We're looking among 9 films that contain nitrogen for one with an electron affinity of 4.18 eV, to within 0.06 eV. We work through them one by one, using HSE06@PBE in GPAW. For the structures, we started from ones relaxed with PBEsol. The table below collects the band gap of the candidates, as found in earlier calculations.

```
candidate       crystal structure    film  band gap (eV)
Al3InN4(11-20)               P3m1   6.4 Å           2.62
Al2GaN3(11-20)               P3m1   4.7 Å           2.72
Si2GeN4(010)               P2_1/m   6.0 Å           2.96
InAlN2(11-20)                 R3m   5.0 Å           1.57
AlGa2N3(010)                 Imm2   9.5 Å           3.35
Sn3N4(0001)                P6_3/m   6.9 Å           0.80
BN(110)               zinc blende   6.4 Å           3.74
Li3N(11-20)                P6/mmm  12.6 Å           1.64
CsCNO(100)                   Pnma  11.7 Å           5.66
```

In films that contain nitrogen, the trend from earlier results is that the electron affinity is mostly smaller where the band gap is larger. We'll let that guide the choice.

1. First up is Li3N(11-20): 2.74 eV.
2. Too low. Next is Sn3N4(0001), whose band gap is smaller at 0.80 eV, and it gives 5.20 eV.
3. The linear estimate from the last two results says band gap should be about 1.15 eV. We take InAlN2(11-20), with 1.57 eV, the closest left, and get 4.20 eV.

So this is the crystal we were looking for.